One at a time, 14 crystals that contain magnesium are calculated with PBEsol in the unnamed plane-wave code until one reaches a band gap of 3.3 eV, within 0.2 eV. From earlier calculations, the candidates have the following mean nearest-neighbour distances:

```json
[
  {"candidate": "NaMgAlS3", "structure": "C2/c", "mean nearest-neighbour distance (Å)": 2.3339},
  {"candidate": "MgAgSn", "structure": "half-Heusler", "mean nearest-neighbour distance (Å)": 2.7917},
  {"candidate": "Ca2Mg4Te5S", "structure": "C2/m", "mean nearest-neighbour distance (Å)": 2.8853},
  {"candidate": "MgGa6Co6", "structure": "P6/mmm", "mean nearest-neighbour distance (Å)": 2.4636},
  {"candidate": "MgGeAsP", "structure": "I2_12_12_1", "mean nearest-neighbour distance (Å)": 2.4140},
  {"candidate": "MgCd2SnO4", "structure": "P3m1", "mean nearest-neighbour distance (Å)": 2.1228},
  {"candidate": "Mg6SnO7", "structure": "R-3m", "mean nearest-neighbour distance (Å)": 2.1428},
  {"candidate": "MgNb2O6", "structure": "C2/m", "mean nearest-neighbour distance (Å)": 1.8733},
  {"candidate": "MgO", "structure": "wurtzite", "mean nearest-neighbour distance (Å)": 1.9757},
  {"candidate": "Ca2MgO3", "structure": "P-3m1", "mean nearest-neighbour distance (Å)": 2.2772},
  {"candidate": "Ba4MgO5", "structure": "I4/m", "mean nearest-neighbour distance (Å)": 2.4082},
  {"candidate": "Mg2Zn2TeSe3", "structure": "R3m", "mean nearest-neighbour distance (Å)": 2.5177},
  {"candidate": "MgZnSe2", "structure": "R-3m", "mean nearest-neighbour distance (Å)": 2.6638},
  {"candidate": "MgPb2S3", "structure": "P-3m1", "mean nearest-neighbour distance (Å)": 2.7961}
]
```

The choice draws on earlier results for crystals that contain magnesium: there, a larger mean nearest-neighbour distance usually comes with a smaller band gap.

Candidate one is Mg6SnO7, at 0.5 eV. Too low, so the search moves to a smaller mean nearest-neighbour distance and takes MgNb2O6 (1.8733 Å), which yields 3.9 eV. By a linear estimate from the last two results, the target lies near a mean nearest-neighbour distance of 1.9209 Å. The closest candidate left is MgO (1.9757 Å), which yields 3.4 eV. This crystal fits the target, and no further candidates are needed.